Calculations with PBEsol, done in the unnamed plane-wave code, are used to find the thickness of a film with (10-10) faces at which the electron affinity of AlAgO2 (P6_3/mmc) comes to 3.939 eV, within a tolerance of 0.009 eV. For reference, the available settings are 5, 7.5, 10 and 12.5 Å, and no others.

At 7.5 Å, the first calculation yields 4.061 eV. That lies too high. To see how the value responds, a second run follows at 5 Å, giving 3.935 eV. This lies within the tolerance, so the search ends after two runs.